## Setting biaxial strain in the (0001) plane to reach a chosen volume per atom in ZnS (P6_3mc)

The aim is to find the biaxial strain in the (0001) plane at which ZnS (P6_3mc) attains a volume per atom of 19.116 Å³ (tolerance 0.040 Å³). Calculations with r2SCAN in VASP 6.6.1 are used to answer this. Only the settings -1.6, -0.8, 0, +0.8 and +1.6 % are accessible to the calculations.

Starting at 0 %, the value obtained is 19.549 Å³. At this stage the result is too high. It is known that stretching a crystal usually gives it more volume. The search therefore moves to -1.6 %, where the value is 19.114 Å³. The target is thereby reached within the tolerance, which ends the search after a total of two runs. By interpolation, a value of precisely 19.116 Å³ corresponds to roughly -1.593 %.